Here the biaxial strain in the (001) plane serves as the setting to be tuned. The goal is a minimum direct gap of 2.32 eV for Ba2ZnTeO6 (Fm-3m), within 0.01 eV, as calculated with HSE06@PBE in GPAW 26.7.0. Structural relaxation preceded these calculations and was done with PBEsol. Runs could be carried out at -2, -1, 0, +1 and +2 % and at no other setting.

At 0 %, the result is 2.37 eV. The result lies above the target. To find the direction, a second run follows at -1 %, giving 2.40 eV.

Drawing a straight line through the last two points places the target near +1.7 %. At +2 %, the nearest setting, the result is 2.27 eV. Following a straight line through the two latest results, the target should lie near +0.8 %. The run is made at +1 % and yields 2.30 eV. The search ends without a setting that meets the target. The results for the neighbouring settings 0 % and +1 % enclose the target of 2.32 eV. Both lie outside the tolerance. The better of the two is +1 %, which gives 2.30 eV. Interpolating linearly between them gives about +0.7 % for the target.